**The band gap across crystals of three elements: looking for a given value**

The goal is to find which of 12 crystals of three elements has a band gap of 8.410 eV, within 0.200 eV. The band gap is calculated with PBE0@PBE in GPAW, one candidate at a time. The crystal structures had been relaxed with PBEsol before these calculations. The mean atomic mass is already known for every candidate. It is listed in the table below.

| candidate | structure | mean atomic mass (u) |
|---|---|---|
| NaInSe2 | R-3m | 73.94 |
| SrZrO3 | I4/mcm | 45.37 |
| Al3InO6 | C2/m | 29.18 |
| ZnCd5S6 | R3 | 68.32 |
| Ca2ClF3 | R3m | 28.77 |
| LiBiO3 | C2/m | 52.78 |
| Al2AsP | P3m1 | 39.96 |
| GeB12C2 | Cm | 15.09 |
| Ba2ClF3 | Pn-3m | 61.18 |
| ZnCd2S3 | P3m1 | 64.40 |
| MoSnO5 | Pmn2_1 | 42.09 |
| ZnCd7Te8 | P3m1 | 117.07 |

Earlier results for crystals of three elements show a trend. Those with a higher mean atomic mass mostly have a smaller band gap. We use this to guide the choice.

1. The first crystal to be calculated is SrZrO3. It gives 6.354 eV.
2. This is too low. The next choice is Ca2ClF3, which has a lower mean atomic mass of 28.77 u. Its result is 8.339 eV.

The target of 8.410 eV is met within the tolerance. The search over crystals took two runs.